### Hunting for a particular band gap among crystals of space group P-3m1 that contain iodine

Which of 9 crystals of space group P-3m1 that contain iodine has a band gap of 4.07 eV, to within 0.10 eV? To find out, the band gap is calculated for one candidate at a time with r2SCAN in GPAW 26.7.0.

Here are the candidates alongside their volume per atom, as found in earlier calculations.

```json
[
  {"candidate": "CsLiI2", "volume per atom (Å³)": 40.630},
  {"candidate": "Y3C2I", "volume per atom (Å³)": 20.971},
  {"candidate": "Na2AgI3", "volume per atom (Å³)": 32.045},
  {"candidate": "CsInI2", "volume per atom (Å³)": 50.397},
  {"candidate": "KAgI2", "volume per atom (Å³)": 35.510},
  {"candidate": "CsKI2", "volume per atom (Å³)": 51.384},
  {"candidate": "Lu3C2I", "volume per atom (Å³)": 19.252},
  {"candidate": "CsNaI2", "volume per atom (Å³)": 44.808},
  {"candidate": "Sc3C2I", "volume per atom (Å³)": 17.088}
]
```

For crystals of space group P-3m1 that contain iodine, past results indicate that the volume per atom and the band gap tend to rise together. A larger volume per atom therefore points to a larger band gap, which informs the next choice.

Beginning with CsKI2, we obtain a band gap of 4.40 eV. Since the value is above the target, a crystal with a smaller volume per atom comes next. CsNaI2, whose volume per atom is 44.808 Å³, yields 4.16 eV. CsNaI2 meets the target with 4.16 eV, after two runs.